We are looking for a crystal among 12 crystals that contain hafnium whose minimum direct gap is 4.04 eV to within 0.09 eV. The minimum direct gap is calculated for one candidate after another, using PBEsol+U in VASP. The structures themselves come from an earlier relaxation with r2SCAN, not from the method used for the properties. The table below gives the known mean atomic mass of each candidate.

```
candidate,structure,mean atomic mass (u)
HfTiPb2O6,Amm2,73.7
Zr3HfO8,C222,48.3
HfSiO4,Imm2,45.1
HfSi3O8,C222,32.6
ZrHfTi2O8,Pmm2,41.1
BaHf2PbO6,P4/mmm,79.8
Sr2HfTiO6,Amm2,49.8
HfPbBi2O6,Pmm2,90.0
ZrHfTi2O8,Cm,41.1
ZrHf2Pb3O9,Pmm2,80.9
Hf2TiGeO8,P2,50.5
HfPbO3,Amm2,86.7
```

Among crystals that contain hafnium, earlier results show that the minimum direct gap is mostly smaller when the mean atomic mass is higher. This guided which candidate we tried.

1. First we calculate HfSi3O8, which gives 4.82 eV.
2. That is too high. The next candidate should have a higher mean atomic mass, so we choose Zr3HfO8, with 48.3 u, and obtain 3.99 eV.

This crystal fulfils the target of 4.04 eV. It is the one we were looking for, found after two runs.